Which of the mercury-doped crystals has the substitution energy we want?

There are 13 mercury-doped crystals to choose from, and the target is a substitution energy of 1.4 eV, within 0.1 eV. Each candidate gets its own SevenNet-l3i5 calculation in SevenNet. Each candidate's distance to the site's neighbours has been calculated before, and the values are listed below.

```
candidate   crystal structure                             defect  mean distance to neighbours (Å)
GaInO3               P6_3/mmc         Hg-doped, cell of 40 atoms                           2.3224
Ga2Se3                     Cc         Hg-doped, cell of 50 atoms                           2.6982
Al2InN3                  P3m1         Hg-doped, cell of 36 atoms                           2.2698
AlGa2In3P6                 C2         Hg-doped, cell of 36 atoms                           2.5546
TaAl3                  I4/mmm         Hg-doped, cell of 36 atoms                           2.9052
MnCo2Si               Heusler         Hg-doped, cell of 32 atoms                           2.6011
AlGaInP3                 P3m1         Hg-doped, cell of 24 atoms                           2.5548
AlGaCl6                     –  Hg-doped, sheet, cell of 32 atoms                           2.6629
Y2Sc2InN5                 R3m         Hg-doped, cell of 40 atoms                           2.4414
Al2GaAsP2                P3m1         Hg-doped, cell of 24 atoms                           2.5966
Nb3Al5                   Pmmm         Hg-doped, cell of 32 atoms                           2.9489
Li2CdPb               Heusler         Hg-doped, cell of 32 atoms                           2.9287
InN                  wurtzite         Hg-doped, cell of 36 atoms                           2.2977
```

Earlier results for mercury-doped crystals show that those with a larger distance to the site's neighbours mostly have a lower substitution energy, which helps guide the choice. The first candidate is Hg-doped MnCo2Si, and its substitution energy comes out as 3.1 eV. Since the value is above the target, Hg-doped TaAl3 follows, its distance to the site's neighbours of 2.9052 Å being larger. It returns 1.4 eV. That matches the target of 1.4 eV, so this crystal is the one sought.